Searching crystals that contain copper for a target minimum optical phonon frequency

The question is which of 13 crystals that contain copper has a minimum optical phonon frequency of 38 cm⁻¹ within 4 cm⁻¹. To answer it, we calculate the minimum optical phonon frequency with r2SCAN in the unnamed code, taking the candidates one by one. Each candidate's volume per atom is already available from earlier calculations, and the table below sets these values out.

| candidate | volume per atom (Å³) |
|---|---|
| Al3NiCu (P3m1) | 13.99 |
| CuBiS2 (Pnma) | 22.00 |
| NiCu6Pt (Fm-3m) | 11.90 |
| LiCuBrCl (P3m1) | 21.51 |
| NbCu2 (Immm) | 13.70 |
| InCuO2 (R-3m) | 13.67 |
| CuRh (P-3m1) | 12.84 |
| InCuAg2 (I-4m2) | 16.89 |
| Cu2HgGeTe4 (I-42m) | 28.68 |
| ThKCuS3 (Cmcm) | 25.11 |
| ZnCu2SiSe2S2 (C2) | 19.43 |
| ScAlCu2SeS3 (P1) | 20.31 |
| CuPSe (Pnma) | 19.34 |

Within crystals that contain copper, earlier results show that a lower minimum optical phonon frequency is mostly found together with a larger volume per atom, and we let this guide the choice.

For the first candidate, CuPSe, the minimum optical phonon frequency comes to 46 cm⁻¹. As the last result is too high, we pick ScAlCu2SeS3, whose volume per atom of 20.31 Å³ is larger, and find 65 cm⁻¹. The result for ScAlCu2SeS3 moved away from the target, against the rule of thumb, so the volume per atom is evidently not all that counts. We nevertheless continue the search. Since the result is too high, ThKCuS3 comes next. Its volume per atom of 25.11 Å³ is larger. The calculation gives 49 cm⁻¹. By a linear estimate from the last two results, the target should lie at a volume per atom of about 28.41 Å³. The candidate left that comes nearest is Cu2HgGeTe4, with 28.68 Å³, and its result is 36 cm⁻¹. That falls within the tolerance, so the search ends here with this crystal after four runs.